At what biaxial strain in the (001) plane does the volume per atom of MnFeNi6 (Cmmm) come to 10.72 Å³, within 0.02 Å³? Calculations with PBEsol in the unnamed plane-wave code will settle this. The calculations are limited to a fixed set of settings, namely -1.5, 0, +1.5 and +3 %, and no values in between are available.

A first run at +3 % yields 10.98 Å³.

The value so far is too high. Since stretching a crystal usually gives it more volume, the next setting should lie on the side this indicates, and so we take 0 %, which gives 10.72 Å³.

This is within the tolerance, and the search is complete after two runs.